Finding the biaxial strain in its plane that gives Sn2Pb2I7Br (single layer) a set band gap

The band gap of Sn2Pb2I7Br (single layer) depends on the biaxial strain in its plane. We look for the setting that gives 2.223 eV, within 0.010 eV. Each run uses r2SCAN in GPAW. We can run the calculation only at 0, +1, +2 and +4 %.

We start at 0 %. The result is 2.443 eV. The first run used a setting at one end of the range and gave a value that is too high. Only settings on one side remain. The next run therefore uses +1 %, which gives 2.382 eV. Fit a straight line to the last two points. It predicts the target at about +3.6 %. At +4 %, the nearest setting, we obtain 2.228 eV. We are within the tolerance now, and the search stops after three runs.